Picking a crystal with a set electron affinity from films that contain oxygen

Among 8 films that contain oxygen, which one reaches an electron affinity of 1.751 eV, within 0.100 eV? Candidates are calculated one by one with HSE06 in the unnamed plane-wave code. Before these runs, all structures were relaxed with PBEsol. The table below lists the band gap of each candidate, as known from earlier calculations.

| candidate | crystal structure | film | band gap (eV) |
|---|---|---|---|
| TiSiN2O(010) | Cc | 8.7 Å | 2.947 |
| ZrTiO4(001) | P2/c | 10.2 Å | 3.887 |
| SrCaTi2O6(100) | I-42m | 5.4 Å | 4.919 |
| GeTe2O6(010) | P2_1/c | 13.8 Å | 3.878 |
| SiO2(100) | P4_12_12 | 7.5 Å | 7.579 |
| CdO(10-10) | wurtzite | 15.7 Å | 1.175 |
| GeO2(0001) | P3_121 | 17.1 Å | 5.093 |
| PbO2(010) | – | 15 Å, O at the surface | 1.029 |

For films that contain oxygen, earlier results suggest that a larger band gap usually comes with a smaller electron affinity, so the choice follows that trend.

I began with TiSiN2O(010) and got an electron affinity of 2.897 eV. With the last result too high, GeTe2O6(010) follows (band gap 3.878 eV, which is larger), and it gives 3.787 eV. Here GeTe2O6(010) breaks the rule of thumb, moving away from the target, so more than band gap matters. Since the result is above the target, I picked GeO2(0001), with a larger band gap of 5.093 eV, and got 4.572 eV. Against expectation, GeO2(0001) lands further from the target, which shows that band gap isn't the only factor. With the last result too high, SiO2(100) follows (band gap 7.579 eV, which is larger), and it gives 1.768 eV. This crystal matches 1.751 eV within tolerance, which ends the search.